We look for the biaxial strain in the (0001) plane at which the in-plane stress of Pb2SeS (R-3m) equals 0.78 GPa, allowing a tolerance of 0.10 GPa. The answer comes from calculations with PBEsol in GPAW. Calculations are available only at the following settings: -1.5, -0.75, +0.75 and +1.5 %.

The search starts at +1.5 %, and the value there is 1.11 GPa. Because more stretching needs more tensile stress, a result that is too high tells us which side to search on. The next run uses −0.75 % and gives −0.55 GPa. From the last two runs, a linear estimate places the target at roughly +1.05 %. The next run is at +0.75 %, the closest available setting, and yields 0.58 GPa. No available setting meets the target. Of the neighbouring settings +0.75 % and +1.5 %, whose results bracket 0.78 GPa, neither is close enough, and +0.75 % comes nearest with 0.58 GPa. Linear interpolation between them puts the target at about +1.03 %.